The question for this part of the work was which of 9 crystals of space group Cm reaches an effective hole mass of 0.371 mₑ, within 0.040 mₑ. We answered it with PBEsol calculations in VASP 6.6.1, one candidate after another.

Previous calculations provide the band gap for all candidates, which are summarised in the table that follows.

| candidate | band gap (eV) |
|---|---|
| LuY3Si6N8O6 | 2.67 |
| Sc2Zn2AlInO8 | 1.93 |
| Al6As5P | 1.32 |
| Al4In4SbAs3P4 | 0.53 |
| MgZn2Cd3O6 | 0.44 |
| Cd8Te6SeS | 0.37 |
| Sb2As2Te3S3 | 0.43 |
| Y2AlGaP4 | 0.80 |
| Ga5SbAs3P | 0.32 |

The selection was guided by the trend seen earlier for crystals of space group Cm, in which a larger band gap mostly comes with a larger effective hole mass.

The search opened with Sb2As2Te3S3, which gave 0.593 mₑ. That was higher than wanted, so the search continued with Ga5SbAs3P, which has a smaller band gap at 0.32 eV. Its result was 0.067 mₑ. The result was too low. We therefore chose a candidate with a larger band gap, Cd8Te6SeS with 0.37 eV, and obtained 0.139 mₑ. No crystal matching the target of 0.371 mₑ was found. According to the rule that steered the search and the values computed so far, the wanted crystal would have a band gap somewhere between 0.37 eV and 0.43 eV, and the untried candidates all lie outside this window. The result closest to it was Sb2As2Te3S3's, at 0.593 mₑ, after three runs in all.